# Selecting among crystals of space group P-4m2 that contain silicon by transverse speed of sound

We search 11 crystals of space group P-4m2 that contain silicon for a transverse speed of sound of 2.1 km/s, allowing 0.1 km/s. One candidate at a time is calculated with MACE-MPA-0 in MACE. The following table gives the known mean atomic mass for every candidate.

```
candidate	mean atomic mass (u)
Hf4TiSi2SnO16	49.7
Si2GeSn	61.9
SiGe3	61.5
NbSiC2	36.3
NiPdPt2Si2	101.9
Nb2Co2SiGe	67.4
SiC3	16.0
SiGe2Sn	73.0
ZnSiP2	38.9
Si3Sn	50.7
TiSi3C4	22.5
```

Earlier results for crystals of space group P-4m2 that contain silicon show that those with a higher mean atomic mass mostly have a lower transverse speed of sound. This guides the choice of the next candidate. For the first candidate, SiGe3, the result is 3.1 km/s. The result is too high. With a higher mean atomic mass of 73.0 u, SiGe2Sn is next and gives 2.2 km/s. Its value matches the target of 2.1 km/s within the tolerance, so this is the crystal we were looking for.